## A target longitudinal speed of sound sought across crystals of space group P-6m2

The question considered is which of 16 crystals of space group P-6m2 reaches a longitudinal speed of sound of 4.4 km/s, with a tolerance of 0.2 km/s. The longitudinal speed of sound is computed candidate by candidate, with PET-OMat-S in UPET 0.3.1.

For reference, the mean nearest-neighbour distances of the candidates, taken from earlier calculations, are as follows.

| candidate | mean nearest-neighbour distance (Å) |
|---|---|
| SrLiAs | 2.814 |
| Al5GaN6 | 1.915 |
| TiIn2CoN4 | 2.051 |
| SrCdGe | 2.952 |
| CrMo3N4 | 2.114 |
| CoCuPt2 | 2.645 |
| TiTa2Nb2N5 | 2.220 |
| Mn4SbAs3 | 2.572 |
| RhRu3 | 2.648 |
| TaNb4P5 | 2.551 |
| Mn4Sb3As | 2.658 |
| TiZnIn2N4 | 2.071 |
| TaCrN2 | 2.125 |
| Mg7Cd | 3.147 |
| Ni2AsI | 2.512 |
| Ta2WCN2 | 2.202 |

The search draws on a tendency seen in earlier results for crystals of space group P-6m2, where those with a larger mean nearest-neighbour distance mostly have a lower longitudinal speed of sound.

The first calculation, for SrCdGe, yields 3.6 km/s. This result is too low. A crystal with a smaller mean nearest-neighbour distance is therefore next. This is SrLiAs, with a mean nearest-neighbour distance of 2.814 Å. It gives 4.2 km/s. This crystal is the one that was sought, and the search ends here.